For Mg2Zn4Se5S (P3m1), the mean nearest-neighbour distance depends on the biaxial strain in the (0001) plane. The aim is a mean nearest-neighbour distance of 2.4698 Å, within 0.0009 Å. We calculate it with PBE in VASP. Only the settings -0.8, 0, +0.8 and +1.6 % can be computed. Values between them are not available.

A first calculation at 0 % yields 2.4771 Å. So far the result is too high. It is known that stretching a crystal usually moves its atoms apart. The search therefore moves to −0.8 %. The value there is 2.4698 Å. The target of 2.4698 Å is thus met. The search required two runs.